Selecting one of the crystals that contain cadmium by its band gap

The question here is which of 11 crystals that contain cadmium has a band gap of 0.31 eV, to within 0.04 eV. I calculated the band gap of the candidates one after another with LDA, using Quantum ESPRESSO 7.5. The structures used here had been relaxed with PBE in advance.

The following table lists the mean atomic mass, already known for every candidate.

| candidate | structure | mean atomic mass (u) |
|---|---|---|
| In2CdO4 | spinel | 58.01 |
| Sc4CdAs4S | R3m | 62.40 |
| MgCdSe2 | P3m1 | 73.66 |
| HgCdSe2 | P3m1 | 117.74 |
| Mg2Zn3CdO6 | P3m1 | 37.76 |
| MgIn2Cd2SiO8 | Cm | 45.35 |
| Cd2CuAg | P4/mmm | 99.06 |
| Cd12TeSe9S2 | Cm | 93.81 |
| Zn3Cd2TeS4 | R3m | 67.68 |
| CdSnSe2 | P3m1 | 97.27 |
| Cd4SnTeSe4 | R3m | 101.18 |

Within crystals that contain cadmium, earlier calculations show that the band gap mostly moves against the mean atomic mass, such that a higher mean atomic mass means a smaller band gap. The search followed this trend.

I began with HgCdSe2 and found a band gap of 0.00 eV. The result lies below the target, which calls for a lower mean atomic mass. I took Cd4SnTeSe4, at 101.18 u, and its calculation gave 0.00 eV. With the result too low, I selected Cd12TeSe9S2, which has a lower mean atomic mass of 93.81 u. It yielded 0.30 eV. This agrees with 0.31 eV within the tolerance, so no further candidates needed to be examined.